The question here is which biaxial strain in the (0001) plane brings the volume per atom of Si3Ge2C (P3m1) to 17.72 Å³ within 0.03 Å³. It is answered with PBEsol calculations in VASP. The choice is limited to 0, +0.75, +1.5 and +2.25 %, because runs were possible only at these settings.

We start at 0 %, which gives 17.30 Å³. Up to this point the value was too low. It is known that stretching a crystal usually gives it more volume, so the search moved to +0.75 % and obtained 17.50 Å³. The last two runs give a linear estimate of about +1.57 %. The nearest setting to this is +1.5 %, where the result is 17.71 Å³. The result lies close enough to 17.72 Å³ to count as a match, and the search stopped here.